Matching a target formation energy within crystals that contain tantalum

Among 14 crystals that contain tantalum, we searched for one with a formation energy of −3.1934 eV/atom, within 0.1000 eV/atom, calculating the formation energy with PBEsol in VASP 6.6.1 for one candidate at a time. The mean atomic mass, already known for every candidate, is listed in the following table.

```
candidate,structure,mean atomic mass (u)
TaNb2W5C6,Pm,97.0
TiTa2C3,I4/mmm,74.3
Ta2NbC3,I4/mmm,81.8
TaNbW2,P4/mmm,160.4
ScTaPb2O6,P4/mmm,73.6
Hf2TiTaO8,Pm,59.5
TaPdGe,P4/nmm,120.0
TaNbP2,Fmm2,84.0
ZrTa2B6,R-3m,57.6
Hf2TaC3,I4/mmm,95.7
TaSiGe2,P-4m2,88.6
ZrTaNbN3,Amm2,67.9
TaNbAg2O6,C2,58.6
LaY2TaO7,Cmcm,55.4
```

Previous results on crystals that contain tantalum showed the mean atomic mass and the formation energy mostly rising together, those with a higher mean atomic mass having a higher formation energy. This guided the search.

The first candidate was TaNb2W5C6, with a calculated formation energy of −0.2495 eV/atom. The value lay above the target, and the search moved to a lower mean atomic mass. The candidate LaY2TaO7, with a mean atomic mass of 55.4 u, gave −3.5263 eV/atom. Drawing a straight line through the last two results gave an estimated mean atomic mass of about 59.6 u. The closest remaining candidate was Hf2TiTaO8, with 59.5 u, which gave −3.2425 eV/atom. This crystal was accordingly the one sought, and no further candidates were examined after three runs.